Screening films with (001) faces by their ionisation energy

Here we search 11 films with (001) faces for one whose ionisation energy comes to 6.26 eV within 0.20 eV. Calculations with PBEsol in Quantum ESPRESSO are run for one candidate at a time.

We begin with what earlier calculations tell us: the mean nearest-neighbour distance of every candidate, shown in the table below.

| candidate | crystal structure | film | mean nearest-neighbour distance (Å) |
|---|---|---|---|
| Si5S2O8(001) | – | 9 Å, S at the surface | 1.662 |
| HfSO(001) | P2_13 | 5.6 Å | 2.099 |
| TiSiO4(001) | P2/c | 8.9 Å | 1.798 |
| LiMgN(001) | Pnma | 7.5 Å | 1.977 |
| HfTiO4(001) | P2_1 | 5.1 Å | 1.886 |
| PbSO3(001) | Pnma | 6.8 Å | 1.728 |
| SiO2(001) | rutile | 5.4 Å | 1.675 |
| PbS(001) | rock salt | 14.8 Å | 2.827 |
| CsReO4(001) | I4_1/amd | 7.3 Å | 1.949 |
| YNbO4(001) | P2_1 | 5.3 Å | 2.012 |
| TiO2(001) | Pnma | 13.5 Å | 1.832 |

Earlier results for films with (001) faces show that those with a larger mean nearest-neighbour distance mostly have a lower ionisation energy. We used this to guide our choice of candidates.

We start with PbS(001). Its ionisation energy is 4.29 eV.

That is too low. The next candidate should have a smaller mean nearest-neighbour distance, so we choose HfSO(001), with 2.099 Å, and obtain 5.70 eV.

A straight line through the last two results puts the target at a mean nearest-neighbour distance of about 1.810 Å. Of the candidates left, TiSiO4(001) comes nearest, with 1.798 Å, and it gives 5.98 eV.

This is too low, so we next take a crystal with a smaller mean nearest-neighbour distance: PbSO3(001), whose mean nearest-neighbour distance is 1.728 Å. It gives 6.14 eV.

That matches the target of 6.26 eV, and so this crystal is the one sought. The search took four runs in total.